This record follows a search for the pressure that brings the Fermi velocity of MnCdO2 (R-3m) to 2.40 ×10⁵ m/s, within 0.01 ×10⁵ m/s. All runs used PBE in GPAW 26.7.0. Results can be looked up for the settings 0, 5, 10 and 15 GPa, but not for any intermediate setting.

A first calculation at 15 GPa yields 2.46 ×10⁵ m/s. With the first run at the edge of the range and its value too high, there is just one direction left. We continue with 5 GPa and obtain 2.40 ×10⁵ m/s. With this result the target of 2.40 ×10⁵ m/s is met, and the search ends.